The biaxial strain in the (0001) plane at which the volume per atom of Bi2Te3 (R-3m) equals 32.76 Å³, to within 0.03 Å³, is found by calculations in Quantum ESPRESSO 7.5 with PBE+D3(BJ). Only the following settings are available for calculation: -2.25, -1.5, -0.75 and 0 %.

The first run, at 0 %, gives 33.42 Å³.

The current result is too high. It is known that stretching a crystal usually gives it more volume. The search therefore moves to -1.5 %, which yields 32.96 Å³.

From the last two runs, a straight line puts the target near -2.15 %. Taking the closest setting, -2.25 %, gives 32.75 Å³.

The result lies within the tolerance, and the search stops here, after three runs.

The complete sequence of runs is given in the following table.

| strain (%) | volume per atom (Å³) |
|---|---|
| 0 | 33.42 |
| -1.5 | 32.96 |
| -2.25 | 32.75 |